Among 12 crystals of space group P-1, which one comes to a maximum zone-centre phonon frequency without LO shift of 241.3 cm⁻¹, within 30.0 cm⁻¹? To find out, SevenNet-0 calculations are run in SevenNet 0.13.0, one crystal at a time. The mean nearest-neighbour distance of each candidate is known from earlier calculations:

| candidate | mean nearest-neighbour distance (Å) |
|---|---|
| LaMnCrIr2As12 | 2.475 |
| K4TeO5 | 2.250 |
| ZrTi2NbO8 | 2.000 |
| Sb4S5O5 | 2.173 |
| Nb4AgBiO12 | 1.917 |
| LaMnCuIr2As12 | 2.475 |
| ZnGe2O5 | 1.832 |
| SrAs2H4O8 | 1.371 |
| BaGe2O5 | 1.921 |
| Nb4S5O5 | 2.082 |
| SrGe2O5 | 1.885 |
| Ta4S5O5 | 2.072 |

The choice is guided by a trend seen earlier for crystals of space group P-1. Those with a larger mean nearest-neighbour distance mostly show a lower maximum zone-centre phonon frequency without LO shift.

For K4TeO5, the first candidate, the result is 638.1 cm⁻¹.

Too high, so a larger mean nearest-neighbour distance is wanted next. LaMnCrIr2As12, with 2.475 Å, gives 254.0 cm⁻¹.

The result is within the tolerance. This is the crystal we were searching for.